**Finding the shear strain between [0001] and [11-20] that gives LiTaO3 (R3c) a set mean nearest-neighbour distance**

Goal: a mean nearest-neighbour distance of 1.936 Å ± 0.001 Å for LiTaO3 (R3c), by varying the shear strain between [0001] and [11-20]. Calculations: PBEsol, VASP. Runs are possible only at 0, +1.12, +2.25 and +3.38 %.

First, at 0 %, the result is 1.945 Å. Since the first run, at an end setting, already gave a value that is too high, only one side is left. Next: +1.12 %, giving 1.943 Å. Not far enough yet. Further on, at +2.25 %, the result is 1.940 Å. A straight line through the last two runs reaches the target near +3.8 %. The nearest available setting, +3.38 %, gives 1.936 Å. This is within the tolerance of the target, so the search ends.